# Finding the strain along [1-100] under uniaxial stress that gives TiS (NiAs type) a target density of states near the Fermi level

The question is which strain along [1-100] under uniaxial stress brings the density of states near the Fermi level of TiS (NiAs type) to 0.455 states/eV per atom within 0.005 states/eV per atom. I calculate this with PBEsol in the unnamed code. I can give results for -3.6, -2.4, -1.2 and 0 % only, since these are the settings at which runs are possible.

The first run, at 0 %, gives 0.560 states/eV per atom. At the extreme setting used first, the computed value is too high. The remaining settings lie on a single side, and −1.2 % is taken next. It gives 0.533 states/eV per atom. Drawing a straight line through the last two results, I expect the target at about −4.7 %. At −3.6 %, the nearest setting, I get 0.452 states/eV per atom. This result is within the tolerance, which ends the search after three runs.

All runs mentioned so far are summarized below, in the order they were done.

| strain (%) | DOS within 0.2 eV of the Fermi level (states/eV per atom) |
|---|---|
| 0 | 0.560 |
| −1.2 | 0.533 |
| −3.6 | 0.452 |